Target: a density of 9.464 g/cm³ ± 0.009 g/cm³ for NbAlRu2 (P4/mmm). The setting varied is biaxial strain in the (100) plane, and each run is an AM05 calculation in VASP. The available settings are limited to -1.5, -1, -0.5 and 0 %.

At −0.5 %, the starting point, the result is 9.403 g/cm³.

The current value is too low, and stretching a crystal usually lowers its density. The search therefore continued with −1 %, which produced 9.460 g/cm³. The result falls within the tolerance, which completes the search.